This page tracks a search for the biaxial strain in the (001) plane that brings the mean nearest-neighbour distance of Cu3Ag3Sn2 (P4mm) to 2.7191 Å within 0.0007 Å, with each run done in the unnamed code at the r2SCAN level. Because runs can only be done at -4.5, -3, -1.5 and 0 %, the question has to be settled at one of these settings.

The search begins at −1.5 %, where the value is 2.7312 Å. Our current value is too high. Physics points the way here: stretching a crystal usually moves its atoms apart. Following that, we moved to −3 % and obtained 2.7210 Å.

Since the last run approached the target without reaching it, we move on to −4.5 % and obtain 2.7193 Å. This meets the tolerance, and the search is finished.